# Finding a chosen effective electron mass among crystals that contain indium

Here we look for a crystal among 11 crystals that contain indium with an effective electron mass of 0.129 mₑ, within 0.010 mₑ, calculating the effective electron mass with MS2 in VASP candidate by candidate. Before these calculations, all structures had been relaxed with PBE.

The band gap of each candidate comes from earlier calculations and is collected in the following table.

```
candidate     structure  band gap (eV)
In3AsP2            Imm2           0.48
ScAlIn2N4          P4mm           0.58
Ga3InN4              Pm           0.81
AlInAsP              Pm           1.23
In3AsP2          C222_1           0.51
Al7InN8            P3m1           1.48
ScGaInN3           P3m1           0.86
Y2InN3             Immm           1.50
AlInO3           I4/mcm           0.85
ScInN2             P3m1           0.84
AlGaIn2As2P2         P1           0.79
```

In earlier results for crystals that contain indium, the ones with a larger band gap mostly had a larger effective electron mass as well. This serves as a guide for the search.

First up is Y2InN3, with a result of 0.393 mₑ. That is too high, so the next candidate has a smaller band gap: ScInN2, with 0.84 eV. It gives 0.197 mₑ. A straight line through the last two results puts the target at a band gap of about 0.61 eV. Of the candidates left, ScAlIn2N4 comes nearest, at 0.58 eV, and gives 0.135 mₑ. This is the crystal that was being looked for, so the search ends here.